**Matching a target density within a set of crystals that contain tin**

We search 11 crystals that contain tin for one with a density of 4.99 g/cm³ within 0.30 g/cm³, calculating density with PBEsol in VASP 6.6.1 for one candidate at a time.

The following table lists the known mean atomic mass of each candidate.

```
candidate   structure  mean atomic mass (u)
BaSc2SnO6      P4/mmm                  44.2
Ta4GeSnC4        Imm2                  96.3
SiGe2Sn           R3m                  73.0
SnP           WC type                  74.8
AgAuSn           I4mm                 141.2
TiSnO4          I-4m2                  38.4
VSnN2            R-3m                  49.4
InNi4Sn2Sb     I4/mmm                  88.6
InAu6Sn        P4/mmm                 176.9
Ti2SnPb3O9       Cmm2                  65.3
K2SnF6            P-3                  34.5
```

For crystals that contain tin, a higher density is mostly found together with a higher mean atomic mass, according to earlier results. Candidates are chosen accordingly.

Starting with AgAuSn, the density is 12.17 g/cm³. The next candidate, VSnN2, has a lower mean atomic mass of 49.4 u, chosen because the last result was too high. Its result is 6.97 g/cm³. This is above the target, so the next candidate has a lower mean atomic mass: K2SnF6, with a mean atomic mass of 34.5 u. It gives 3.68 g/cm³. Linear estimate: mean atomic mass of about 40.4 u. Among the remaining candidates, TiSnO4 (38.4 u) is nearest and yields 5.03 g/cm³. TiSnO4 meets the target with 5.03 g/cm³ (target 4.99 g/cm³), after four runs.